### Adjustment of the strain normal to the plane of W3MoO12 (Pmmm) by variation of biaxial strain in the (010) plane

At which biaxial strain in the (010) plane does W3MoO12 (Pmmm) attain a strain normal to the plane of 1.046 %, within 0.100 %? The question was addressed by a series of vdW-DF calculations in SIESTA 5.4.2. No settings other than -1.6, -0.8, +0.8 and +1.6 % are accessible in the calculations.

Starting at -0.8 % gave 0.635 %.

Because a crystal that is stretched in a plane usually gets thinner across it, a result that is too low indicates on which side the next setting lies. -1.6 % was therefore run, giving 1.276 %.

Between -1.6 % and -0.8 %, two adjacent settings, the target of 1.046 % is crossed, but neither result is close enough to it. The nearest value is 1.276 %, for -1.6 %. By linear interpolation, the target would be reached at about -1.31 %.